Calculations with G0W0@LDA in ABINIT are used to find out which strain along [110] under uniaxial stress brings the band gap of PbTiO3 (P4mm) to 2.98 eV, to within 0.01 eV. For the relaxation of the crystal structures, PBEsol was used, a different method from the one behind these values. Calculations can only be carried out at the following settings: 0, +1.5, +3 and +4.5 %.

The first run, at +3 %, gives 3.07 eV. This is higher than the target. To see which direction helps, a second run is made at 0 %, with a result of 3.19 eV. The last two results suggest, using a straight line, that the target lies at about +5.2 %. The run at +4.5 %, the nearest available setting, gives 2.98 eV. This meets the target of 2.98 eV within the tolerance, and the search ends.